### Finding a crystal with a given electron affinity among films that contain arsenic

The goal is an electron affinity of 3.855 eV, within 0.040 eV, among 9 films that contain arsenic. Each candidate is calculated in turn, using PBEsol in Quantum ESPRESSO 7.5.

Known values of the band gap, taken from earlier calculations, are given for all candidates in the table.

| candidate | crystal structure | film | band gap (eV) |
|---|---|---|---|
| AlIn5As6(010) | Cm | 12.8 Å | 0.7 |
| CdSiAs2(11-20) | R3m | 4.1 Å | 1.1 |
| In3AsPN(100) | Imm2 | 4.0 Å | 0.4 |
| AlGa4As4P(100) | I-4m2 | 4.0 Å | 1.5 |
| In5SbAs4(11-20) | R3m | 8.7 Å | 0.8 |
| Al5As3P2(100) | I-4m2 | 5.9 Å | 0.2 |
| Al3SbAsP(010) | Cm | 4.1 Å | 1.8 |
| AlBSbAs(11-20) | P3m1 | 3.8 Å | 0.7 |
| AlGa2In2As5(11-20) | R3m | 6.2 Å | 0.3 |

Among films that contain arsenic, a larger band gap has mostly gone with a smaller electron affinity in earlier results, and the search uses this as a guide.

The first candidate is In3AsPN(100), with an electron affinity of 4.353 eV.

Above target, so we choose a larger band gap. CdSiAs2(11-20) (1.1 eV) gives 4.352 eV.

With the result too high, we turn to Al3SbAsP(010), which has a larger band gap (1.8 eV). Result: 3.818 eV.

This crystal is the one sought, so the search ends after three runs.